Which of the 11 crystals of four elements reaches a band gap of 0.678 eV, within 0.100 eV? We answer this by calculating candidates one at a time with WC in SIESTA 5.4.2.

Earlier calculations already give the formation energy for every candidate. These values are collected here.

```
candidate   structure  formation energy (eV/atom)
Ba2ZrHfO6      P4/mmm                     -3.5476
BaCdPF         P4/nmm                     -2.0121
KLaSn2S6       P4/mmm                     -0.9611
NaLiAu2Se2       P4mm                     -0.4933
Zr2HfTiO8       P-42m                     -3.6216
ScInCu2O4       P-3m1                     -1.8539
NaLiCu2Te2      P-3m1                     -0.4664
Zr2SnPb3O9       Cmmm                     -2.1814
BaCa2PbO       P4/mmm                     -1.5843
ZrSiN2O            Cc                     -1.9646
MgZnCd2O4          Pm                     -1.5732
```

Within crystals of four elements, earlier results link a higher formation energy to a smaller band gap in most cases. This relation shapes the choice of candidates.

1. For the first candidate, BaCdPF, the result is 1.085 eV.
2. Since the value is too high, we picked MgZnCd2O4, which has a higher formation energy of -1.5732 eV/atom. The result is 0.549 eV.
3. Drawing a straight line through the last two results, we expect the target at a formation energy of roughly -1.6788 eV/atom. BaCa2PbO, with -1.5843 eV/atom, is the nearest remaining candidate and gives 0.000 eV.
4. Here the rule of thumb fails. BaCa2PbO moves away from the target, so more than the formation energy matters. Since the value is too low, we picked ZrSiN2O, which has a lower formation energy of -1.9646 eV/atom. The result is 3.273 eV.
5. A straight line through the last two results puts the target at a formation energy of about -1.6631 eV/atom. Of the remaining candidates, ScInCu2O4 (-1.8539 eV/atom) comes nearest, and it gives 0.642 eV.

This is within the tolerance, so this crystal is the one sought.